At which biaxial strain in the (100) plane does the in-plane stress of AlGaIn2Sb4 (Pm) come to -0.60 GPa, within 0.10 GPa? This is answered with calculations in VASP 6.6.1, using PBEsol. Calculations are available only at -1.6, -0.8, +0.8 and +1.6 %.

At +1.6 %, the first run gives 0.95 GPa.

The current value is too high. From physics, more stretching needs more tensile stress. The search therefore moves to -0.8 %. This run gives -0.57 GPa. The result lies within the tolerance. The search took two runs in total.